## Cr2Te3 (R-3): setting the volume per atom by strain along [0001] under uniaxial stress

The task is to find the strain along [0001] under uniaxial stress at which the volume per atom of Cr2Te3 (R-3) reaches 23.181 Å³, within 0.020 Å³. We answer this with PBEsol calculations in the unnamed plane-wave code. The settings we are able to run are 0, +1.2, +2.4 and +3.6 %, and no others.

Starting at 0 %, we obtain 22.957 Å³. It helps to remember that stretching a crystal usually gives it more volume. Our value is too low, so +1.2 % is the next setting on the right side, and it gives 23.065 Å³. From the last two runs, a linear estimate puts the target at roughly +2.5 %. We run at +2.4 %, as close as we can get, and obtain 23.172 Å³. This value is close enough to the target, and we stop after three runs.